# Screening crystals of space group Pm by density

There are 13 crystals of space group Pm to choose from, and the goal is a density of 10.09 g/cm³ within 0.40 g/cm³. Candidates are calculated in turn with AM05 in SIESTA.

The following list gives the mean atomic mass of each candidate, known in advance.

```
candidate      mean atomic mass (u)
K2PNO6                        21.92
Al2In2CdHgO8                  51.76
Zn3CdO4                       46.57
ZnBe3SeO3                     27.42
Cs2PNO6                       40.68
NaScBi2Sb2                   121.57
Rb2PNO6                       31.19
CoPt3SiGe3                   111.27
Na2PNO6                       18.70
Ni2Pt2Si3Ge                   83.05
SiGe5P8                       45.64
Si4GeSn3                      67.64
CuAg2AuPd2Sn2                115.81
```

In earlier results for crystals of space group Pm, the mean atomic mass and the density mostly rise together. A higher mean atomic mass therefore points to a higher density, and that guides the choice.

The first candidate is Na2PNO6, with a density of 2.17 g/cm³. To bring the value up, the next candidate has a higher mean atomic mass: CoPt3SiGe3 (111.27 u). The result is 12.31 g/cm³. From the last two results, the linear estimate is a mean atomic mass of about 91.00 u. Among those left, Ni2Pt2Si3Ge is nearest with 83.05 u. It gives 10.10 g/cm³. With this result inside the tolerance, the search is complete after three runs.